This entry tracks the search for the strain along [1-100] under uniaxial stress that brings the maximum zone-centre phonon frequency without LO shift of WMoSe2S2 (P-6m2) to 438.8 cm⁻¹, within 0.6 cm⁻¹, using GFN1-xTB calculations in tblite 0.8.0. Keep in mind that results exist only at -2, -1, 0, +1 and +2 %.

At 0 %, the first result is 436.2 cm⁻¹. That is too low, and one run doesn't show which way to go, so a second run follows at -1 %. It gives 439.1 cm⁻¹.

This is close enough to the target of 438.8 cm⁻¹, and the search ends after two runs. For exactly 438.8 cm⁻¹, interpolation between the runs suggests about -0.90 %.